## Locating the thickness of a film with (10-10) faces at which ZnO (wurtzite) attains a target minimum direct gap

The question addressed is which thickness of a film with (10-10) faces brings the minimum direct gap of ZnO (wurtzite) to 1.3 eV, within 0.1 eV. Answers are obtained from PBE+D3 calculations carried out in VASP. The crystal structures used in these calculations had previously been relaxed with PBE. Within this study, a crystal can be evaluated at 5.7, 8.5, 11.4 and 14.2 Å only.

The first run, at 14.2 Å, gives 0.8 eV. The first run lay at the limit of the available settings, and its value is too low. Of the settings left, 11.4 Å is taken next. The result is 0.9 eV.

The last step brought the value closer but fell short, so the setting is advanced to 8.5 Å. The result is 1.0 eV. The last step moved in the right direction but not far enough. The next run is therefore made further on, at 5.7 Å, and gives 1.3 eV. This is within the tolerance around the target, and no further runs are needed. The search required four runs in total.